# MoTeSe (R3m): finding the biaxial strain in the (0001) plane for a given band gap

Which biaxial strain in the (0001) plane gives MoTeSe (R3m) a band gap of 0.508 eV, within 0.007 eV? Runs with PBEsol in FLEUR MaX-R8.1 settle this. The crystal structures had previously been relaxed with PBE+D3(BJ). Only 0, +1, +2 and +3 % may be used as settings for the runs.

Starting at 0 %, the calculation gives 0.538 eV. The first run, at the outermost setting, gave a value that is too high. With that, the search can only move in one direction. Next comes +1 %, with a result of 0.507 eV. This is within the tolerance of the target, so the search ends here.